At which biaxial strain in the (0001) plane does InAgAu3 (P3m1) have an in-plane stress of 2.540 GPa, to within 0.400 GPa? We address this with LDA calculations in VASP. The set of possible settings was limited to -2, -1, +1 and +2 %.

The first run, at -1 %, gives -1.946 GPa. The result so far is too low. It is known that more stretching needs more tensile stress. The next run therefore uses +2 %. It gives 3.736 GPa. By a linear estimate, the target lies at roughly +1.4 %. The run is made at +1 %, the nearest available setting. It returns 1.863 GPa. Between +1 % and +2 % there is no further setting to try. The target of 2.540 GPa falls between their results, yet neither is close enough. Of the two, +1 % comes closest with 1.863 GPa. A straight line through both results crosses the target at roughly +1.4 %.